Target formation energy of Mn3Ge (Pm-3n): scan over share of Mn replaced by Nb

We searched for the share of Mn replaced by Nb that brought the formation energy of Mn3Ge (Pm-3n) to −0.09 eV/atom, within 0.01 eV/atom, using PBEsol calculations in the unnamed plane-wave code. Only the settings 0, 33.3, 66.7, 83.3 and 100 % were accessible to the calculations.

The search began with a run at 33.3 % and a result of −0.19 eV/atom.

The value was below the target. Since a single run gave no direction, we tried 66.7 % next, which gave −0.28 eV/atom.

Because the last step went the wrong way, we ran the calculation at 0 % on the other side and obtained −0.09 eV/atom.

This was close enough to the target, and we stopped the search at that point.